Setting the mean nearest-neighbour distance of HfTi3Si4 (Pm) by biaxial strain in the (001) plane

The goal is the biaxial strain in the (001) plane at which HfTi3Si4 (Pm) has a mean nearest-neighbour distance of 2.5327 Å, to within 0.0030 Å. Each run uses PBEsol in VASP. Runs are possible only at -1.5, 0, +1.5 and +3 %.

The first run, at 0 %, gives 2.4924 Å. So far the result is too low. We know that stretching a crystal usually moves its atoms apart. That points to +3 %, which gives 2.5347 Å. This meets the target, 2.5327 Å, within the tolerance. The search took two runs.